The aim was to find the thickness of a film with (100) faces that brings the mean nearest-neighbour distance of ZrCoBC (P4/nmm) to 1.8314 Å, within a tolerance of 0.0006 Å, on the basis of SevenNet-0 calculations carried out in SevenNet 0.13.0. Runs can be carried out only at 5, 6.7, 8.4 and 10.1 Å, with no intermediate settings.

At 8.4 Å, the initial run returns 1.8384 Å. As the value exceeds the target and one run alone gives no indication of direction, we tried 10.1 Å next and obtained 1.8406 Å. The direction proved wrong, so we continued at 6.7 Å, on the opposite side, where the result is 1.8311 Å. With 1.8311 Å at 6.7 Å, the target of 1.8314 Å is reached after three runs.

Each of the runs mentioned above appears in the table below, which preserves the order of execution.

```
thickness (Å)  mean nearest-neighbour distance (Å)
8.4                                         1.8384
10.1                                        1.8406
6.7                                         1.8311
```